Out of 12 crystals of two elements, we look for a crystal whose band gap comes to 7.33 eV, allowing 0.10 eV. Its band gap is computed candidate by candidate with HSE06 in VASP. Before these calculations, the crystal structures had been relaxed with a different method, namely PBE.

Below, the candidates are listed together with their mean atomic mass, which is already known.

| candidate | structure | mean atomic mass (u) |
|---|---|---|
| SiO2 | C2/c | 20.0 |
| Si7Ge | P-43m | 33.7 |
| Bi3Sb5 | Cm | 154.5 |
| CsBi | P2_1/c | 170.9 |
| Ag2O | Pn-3m | 77.2 |
| Si3Sn | Pmn2_1 | 50.7 |
| BeTe | zinc blende | 68.3 |
| ZnS | wurtzite | 48.7 |
| IrO2 | rutile | 74.7 |
| HgO | P3_121 | 108.3 |
| GaN | rock salt | 41.9 |
| Si2Ge | I-4m2 | 42.9 |

Earlier results for crystals of two elements show that those with a higher mean atomic mass mostly have a smaller band gap. This trend guides the choice of which candidate to try next.

Taking GaN first, we obtain 1.63 eV. Being below the target, the result points toward a lower mean atomic mass, so we calculate SiO2 (20.0 u) and find 7.33 eV. With that, the search is over, since this crystal matches the target within the tolerance after two runs.